Searching over biaxial strain in the (0001) plane for a target mean nearest-neighbour distance in Mg3Sb2 (P-3m1)

The aim here is to find the biaxial strain in the (0001) plane that gives Mg3Sb2 (P-3m1) a mean nearest-neighbour distance of 2.8689 Å, within 0.0050 Å. I ran the calculations with PBE in SIESTA. The settings are limited to -3, -1.5, 0, +1.5 and +3 %, so any run has to use one of them.

The first run, at 0 %, gave 2.9192 Å.

The current value is too high. Stretching a crystal usually moves its atoms apart, so I chose -1.5 % as the next setting. It gave 2.8928 Å.

Drawing a straight line through the last two results, I expected the target near -2.9 %. The closest setting I could use was -3 %, which gave 2.8674 Å.

Since this lies within the tolerance, no further runs were needed. The search took three runs in total.